Using PBEsol in VASP, we calculate the effective hole mass of 9 crystals that contain carbon one at a time until one lies within 0.03 mₑ of 1.32 mₑ. Previous calculations provide the minimum direct gap of each candidate. The table lists them.

| candidate | structure | minimum direct gap (eV) |
|---|---|---|
| CaScGaC2 | P-4m2 | 0.589 |
| CaMgC4 | Cmmm | 2.473 |
| AlGaCO | P6_3mc | 0.705 |
| VInGeC | R3m | 0.579 |
| Si3CO8 | Cmmm | 2.064 |
| Al5Ga5C6N2 | P3m1 | 1.005 |
| Cu4SiCS6 | C2 | 0.807 |
| NaLuC4 | Cm | 2.865 |
| ZrSi4C5 | I-4 | 1.927 |

Within crystals that contain carbon, earlier results show that the effective hole mass is mostly larger when the minimum direct gap is larger. Candidates are chosen with this in mind.

1. The first candidate is Cu4SiCS6. Its effective hole mass comes out as 0.61 mₑ.
2. The value is too low. ZrSi4C5, with a larger minimum direct gap of 1.927 eV, comes next and gives 1.30 mₑ.

The result matches the target of 1.32 mₑ, so this is the crystal sought. The search ends after two runs.